Find, with PBEsol in VASP 6.6.1, the share of Co replaced by Mn that gives FeCo (CsCl type) a volume per atom of 10.926 Å³ within 0.009 Å³. Only the settings 0, 33.3, 66.7 and 100 % are available for runs.

Start at 66.7 %, which gives 10.767 Å³.

This is too low. To find the direction, a second run at 33.3 % gives 10.925 Å³.

This matches 10.926 Å³ within the tolerance. The search ends after two runs.